The aim is to find the biaxial strain in the (0001) plane at which the density of MnCr3Si4 (R3) equals 5.96 g/cm³ to within 0.01 g/cm³. I use LDA calculations carried out with GPAW. I could only run calculations at -1.6, -0.8, 0, +0.8 and +1.6 %, so the answer is restricted to these settings.

A first calculation at 0 % results in 5.90 g/cm³. At this point my result was too low. It is known that stretching a crystal usually lowers its density, so the next setting I chose was -0.8 %, and it yielded 5.96 g/cm³. The result agrees with 5.96 g/cm³ within the tolerance, which concluded the search. In total I made two runs.